Matching a desired transverse speed of sound within crystals of two elements

The question is which of 12 crystals of two elements has a transverse speed of sound of 3.85 km/s, within 0.10 km/s. Candidates were calculated one after another with SevenNet-0+D3(BJ) using SevenNet.

The volume per atom of each candidate, as known from earlier calculations, is listed in the following table.

```
candidate           volume per atom (Å³)
ZnO (rock salt)                     10.0
HgSe (zinc blende)                  29.6
CdSe (wurtzite)                     28.8
GaN (wurtzite)                      11.5
KBr (rock salt)                     35.1
TiO2 (I4_1/amd)                     11.5
CdS (wurtzite)                      25.3
ZnSe (wurtzite)                     22.8
ZnSe (zinc blende)                  22.7
ZnO (wurtzite)                      12.2
ZnSe (P6_3mc)                       22.8
HgS (zinc blende)                   26.0
```

Earlier results for crystals of two elements show that those with a larger volume per atom mostly have a lower transverse speed of sound. This relation was used to guide the choice of candidates.

The calculation for ZnSe (zinc blende), taken first, gave 2.06 km/s. As the value fell short of the target, GaN, whose volume per atom is smaller at 11.5 Å³, was calculated next and gave 3.80 km/s. The search was accordingly concluded, this crystal being the one that was looked for.